Setting the density of ZnGeO3 (R-3) through the choice of strain along [1-100] under uniaxial stress

At which strain along [1-100] under uniaxial stress does the density of ZnGeO3 (R-3) reach 5.950 g/cm³, within 0.004 g/cm³? PBE calculations in VASP answer this. Calculations are limited to the settings -2, -1, 0, +1 and +2 %.

At 0 %, the first result is 5.970 g/cm³.

The current result is too high. Because stretching a crystal usually lowers its density, the step goes to +2 %. It gives 5.920 g/cm³.

The linear estimate from the last two runs is about +0.8 %, so the next run is at +1 %, the closest available setting: 5.948 g/cm³.

The result is close enough to 5.950 g/cm³, and the search ends here.